The question here is which biaxial strain in the (001) plane gives AlInAs2 (P-4m2) a minimum direct gap of 1.444 eV, within 0.005 eV. I calculated it with HSE06@PBE in GPAW 26.7.0. I used structures that had already been relaxed with PBEsol. The only settings available for runs are -2.4, -1.2, 0, +1.2 and +2.4 %.

The first run, at +1.2 %, gives 1.355 eV. Too low so far. With only one point the direction is unclear, so the second run is at 0 %, giving 1.396 eV. Drawing a straight line through the last two results puts the target near -1.4 %. So next is -1.2 %, giving 1.430 eV. I kept going the same way, to -2.4 %, and got 1.456 eV. No available setting hits the target. The results for -2.4 % and -1.2 % bracket 1.444 eV, yet both miss the tolerance. I note -2.4 % as the closest, at 1.456 eV, and a linear interpolation puts the target at roughly -1.8 %.